Maximum zone-centre phonon frequency without LO shift of InCuSe2 (P-4m2) as a function of biaxial strain in the (001) plane

For InCuSe2 (P-4m2), the biaxial strain in the (001) plane is sought at which the maximum zone-centre phonon frequency without LO shift equals 210.3 cm⁻¹, with a tolerance of 0.8 cm⁻¹. The values are obtained from calculations with PBEsol in VASP. Calculations can be performed only at the following settings: -2, -1, 0, +1 and +2 %.

The search begins at 0 %, where the result is 207.1 cm⁻¹. The value falls short of the target, but one run gives no indication of the direction to take. A second run at +2 % gives 199.3 cm⁻¹.

Drawing a straight line through the two most recent runs gives an estimate of about -0.8 %. Of the available settings, -1 % lies nearest, and the run there gives 210.7 cm⁻¹. The target is thereby reached within the tolerance, and the search closes after three runs.